## Searching crystals of the CsCl type for a target Young's modulus

The aim is to find, among 13 crystals of the CsCl type, one with a Young's modulus of 39.52 GPa (tolerance 7.00 GPa). Candidates are calculated one by one using PET-OMat-S in UPET. Previous calculations supply the mean nearest-neighbour distance of each candidate, shown in the table that follows.

| candidate | mean nearest-neighbour distance (Å) |
|---|---|
| YCu | 3.01 |
| BeAu | 2.56 |
| CaCd | 3.34 |
| MgAg | 2.89 |
| YAu | 3.12 |
| MnRh | 2.62 |
| AlPd | 2.66 |
| ZnAg | 2.76 |
| AlRu | 2.60 |
| InCo | 2.71 |
| BeNi | 2.25 |
| YZn | 3.10 |
| YAg | 3.16 |

Earlier results for crystals of the CsCl type show that those with a larger mean nearest-neighbour distance mostly have a lower Young's modulus, and this guided the choice of candidates.

The search begins with YZn, whose Young's modulus comes out at 81.97 GPa. As the result exceeds the target, the next candidate has a larger mean nearest-neighbour distance. CaCd (3.34 Å) yields 39.87 GPa. This crystal is therefore the one sought, and the search ends here.